## The electron affinity of sheets that contain boron: a search for a wanted value

Here we search 9 sheets that contain boron for an electron affinity of 4.751 eV, allowing 0.100 eV. The calculations use LDA in GPAW and treat one candidate at a time. The table below summarizes the mean nearest-neighbour distance of each candidate, taken from earlier calculations.

\begin{tabular}{lrr}
\hline
candidate & form & mean nearest-neighbour distance (Å) \\
\hline
Al3BN4 & single layer & 1.6089 \\
BN & 2 layers & 1.4367 \\
BAs & 2 layers & 1.9304 \\
BSb & single layer & 2.1146 \\
BP & 5 layers & 1.8373 \\
B2PN & single layer & 1.5476 \\
AlB3N4 & single layer & 1.4868 \\
B3P2N & single layer & 1.5813 \\
AlBN2 & single layer & 1.5247 \\
\hline
\end{tabular}

Earlier results for sheets that contain boron show that those with a larger mean nearest-neighbour distance mostly have a larger electron affinity. We use this to guide the choice of candidates.

Our starting candidate is B3P2N. Its electron affinity turns out to be 3.777 eV.

We are below the target, and a crystal with a larger mean nearest-neighbour distance comes next: BP, at 1.8373 Å. Its result is 4.816 eV.

With this, the target of 4.751 eV is met, and the search among the crystals ends.